**Finding a crystal with the right net spin moment per atom among crystals of four elements**

Which of these 11 crystals of four elements has a net spin moment per atom of 1.27 μB, give or take 0.04 μB? We go through them one by one, computing the net spin moment per atom with PBE in FLEUR. The crystal structures were relaxed beforehand with PBEsol, and these calculations start from those structures. The earlier calculations give us the density of states near the Fermi level of every candidate, as the table shows:

\begin{tabular}{lrr}
\hline
candidate & structure & DOS within 0.2 eV of the Fermi level (states/eV per atom) \\
\hline
Sr2CoWO6 & Fm-3m & 0.44 \\
CrMoBiSb3 & Pm & 0.77 \\
Sr2RuSnO6 & C2/m & 0.50 \\
FeCoAuPd & Pmmm & 0.83 \\
MnFeCoNi5 & Pmm2 & 0.76 \\
Sr2NbRuO6 & I4/m & 0.33 \\
Fe3CoNiPt & P4mm & 0.92 \\
HfCrCN & R3m & 0.50 \\
Ba2NbFeO6 & P4/mmm & 0.25 \\
HfTiCrN3 & Imm2 & 0.35 \\
SrRu2PbO6 & Fm-3m & 0.46 \\
\hline
\end{tabular}

We lean on earlier results for crystals of four elements here, which show that those with a higher density of states near the Fermi level mostly also have a larger net spin moment per atom. First up is HfCrCN, which gives 0.57 μB. The value is too low. The next choice is therefore CrMoBiSb3, which has a higher density of states near the Fermi level of 0.77 states/eV per atom, and its result is 0.52 μB. That went the wrong way: CrMoBiSb3 takes us further from the target, which shows the density of states near the Fermi level alone doesn't decide it. We keep going. We're below the target, so we pick Fe3CoNiPt, whose density of states near the Fermi level of 0.92 states/eV per atom is higher. That gives 1.80 μB. Following a straight line through the last two results lands at a density of states near the Fermi level near 0.86 states/eV per atom. FeCoAuPd, at 0.83 states/eV per atom, is the nearest remaining match, and it gives 1.28 μB. So FeCoAuPd is our answer, at 1.28 μB against a target of 1.27 μB, found in four runs.